Target: a minimum direct gap of 2.690 eV, within 0.090 eV, among 9 crystals that contain sulfur. Each candidate is calculated in turn with r2SCAN+rVV10 in VASP. Prior to these calculations, all structures had been relaxed with PBEsol.

The candidates, with their known mean atomic mass:

| candidate | mean atomic mass (u) |
|---|---|
| Au8SO3 (P-42m) | 137.98 |
| BiSbS3 (Pnma) | 85.38 |
| ZnS (zinc blende) | 48.72 |
| HfSnS4 (I-4) | 70.91 |
| Cd4Te2SeS (Pm) | 101.98 |
| Cs2S3 (Cmc2_1) | 72.40 |
| Pb4Se3S (P4/mmm) | 137.22 |
| Mg5Se2S3 (R3m) | 37.56 |
| Zn3HgPbS5 (R3m) | 76.42 |

Earlier results for crystals that contain sulfur show that those with a higher mean atomic mass mostly have a smaller minimum direct gap. This was used to guide the choice.

The search starts with BiSbS3, for which a minimum direct gap of 1.370 eV is obtained. To bring the result up, Mg5Se2S3 is calculated next, with a lower mean atomic mass of 37.56 u. It gives 3.267 eV. Linear estimate: a mean atomic mass of about 52.11 u. Nearest remaining candidate: ZnS, at 48.72 u. Result: 2.741 eV. This crystal is the one sought, and the search ends.